**Adjustment of biaxial strain in the (001) plane for a prescribed volume per atom of RuGe (P2_13)**

Calculations with PET-OMat-S in UPET were used to determine the biaxial strain in the (001) plane at which the volume per atom of RuGe (P2_13) reaches 14.56 Å³, within 0.03 Å³. No settings other than -3, -1.5, 0, +1.5 and +3 % were considered in the calculations.

The first run, at -1.5 %, gives 14.46 Å³. The next run used 0 %, which gave 14.62 Å³. This setting was chosen on the side indicated by physics, since stretching a crystal usually gives it more volume and the preceding value was too low. No setting met the tolerance. The target 14.56 Å³ lies between the results for the neighbouring settings -1.5 % and 0 %, but neither result falls within the tolerance. The closest result, 14.62 Å³, was obtained with 0 %. A linear interpolation between the two results reaches the target at about -0.6 %.